For Ti3Co3Si2Ge (P-6), the question is which strain along [0001] under uniaxial stress yields a density of 6.325 g/cm³, within 0.005 g/cm³. The answer is sought through r2SCAN calculations performed with VASP 6.6.1. The runs were restricted to -1.5, 0, +1.5 and +3 %, and no other settings can be evaluated.

At -1.5 %, the initial calculation yields 6.428 g/cm³. At this stage the result is too high. It is known that stretching a crystal usually lowers its density. The search therefore moves to +1.5 %, where the value is 6.360 g/cm³. The straight line through the previous two results meets the target at about +3.0 %. Taking the nearest available setting, +3 %, the value obtained is 6.322 g/cm³. This lies within the tolerance, and the search ends here.